**Selecting from crystals that contain niobium on the basis of maximum zone-centre phonon frequency without LO shift**

Among 13 crystals that contain niobium, the aim is to find one with a maximum zone-centre phonon frequency without LO shift of 863 cm⁻¹, within 20 cm⁻¹, by calculating the maximum zone-centre phonon frequency without LO shift with PET-OMAD-S in UPET 0.3.1 for one candidate after another. The following table gives the known mean atomic mass of each candidate.

| candidate | mean atomic mass (u) |
|---|---|
| TiNbSiC (R3m) | 45.22 |
| Nb3Ru2N5 (R-3m) | 55.09 |
| TaNb2CN2 (P-6m2) | 67.80 |
| NbAlO4 (C2/c) | 30.65 |
| Ta3NbSi4 (Pmm2) | 93.51 |
| NbRuSi (half-Heusler) | 74.02 |
| LiNbO3 (R-3) | 29.57 |
| TaNbMo2 (Heusler) | 116.44 |
| ZrNbPd2Si4 (Pm) | 63.66 |
| Nb7V (P2/m) | 87.66 |
| Nb3Cu2TeS6 (Amm2) | 60.48 |
| TiTa2NbRu4 (Cmmm) | 113.37 |
| Li2NbVO6 (R3) | 25.37 |

The choice is guided by earlier results for crystals that contain niobium: in these, a higher mean atomic mass mostly comes with a lower maximum zone-centre phonon frequency without LO shift. To begin with, ZrNbPd2Si4 is calculated and yields 423 cm⁻¹. That is too low, so a crystal with a lower mean atomic mass comes next: Li2NbVO6, whose mean atomic mass is 25.37 u. It gives 876 cm⁻¹. Since this is within the tolerance of the target value, this crystal is the one that was looked for, found after two runs.